The lattice parameter a of TaReSe4 (P-6m2) is to be brought to 3.3603 Å, within 0.0010 Å, by choice of the pressure. Runs at several settings are calculated with PBE+D3(BJ) in VASP. Runs may be carried out at 0, 0.5, 1 and 1.5 GPa, and at no other settings.

The first run is made at 0 GPa, and 3.3893 Å is obtained. It is known that pressure usually shortens the lattice parameters. With the current value too high, the search was therefore moved to 0.5 GPa, which gave 3.3798 Å.

The linear estimate from the last two runs is about 1.53 GPa. At 1.5 GPa, the closest setting available, 3.3609 Å is obtained. With this, the target of 3.3603 Å is met within the tolerance, and the search is ended.